Out of 9 crystals of space group P3m1 that contain oxygen, we want the one with a static permittivity of 13.9, give or take 0.4. Each candidate gets its own LDA run in VASP 6.6.1.

We already know the minimum direct gap of each candidate from earlier calculations. Here they are.

| candidate | minimum direct gap (eV) |
|---|---|
| Mg3ZnO4 | 2.2 |
| LaYO3 | 4.3 |
| LaLuO3 | 4.4 |
| YScO3 | 4.1 |
| LuYO3 | 4.6 |
| LaScO3 | 3.8 |
| CaZrO3 | 3.6 |
| CaZnO2 | 1.7 |
| YAlO3 | 3.3 |

Earlier results for crystals of space group P3m1 that contain oxygen show a pattern. Those with a larger minimum direct gap mostly have a higher static permittivity. We use that to pick the next candidate.

We start with LaScO3. Its static permittivity comes out at 22.1. That's above the target. We go for a smaller minimum direct gap: Mg3ZnO4, with 2.2 eV. Result: 6.4. The straight line through the last two results hits the target near 3.0 eV in minimum direct gap. Of the crystals left, YAlO3 is nearest, with 3.3 eV. It comes out at 14.0. That is close enough to 13.9. We are done after three runs.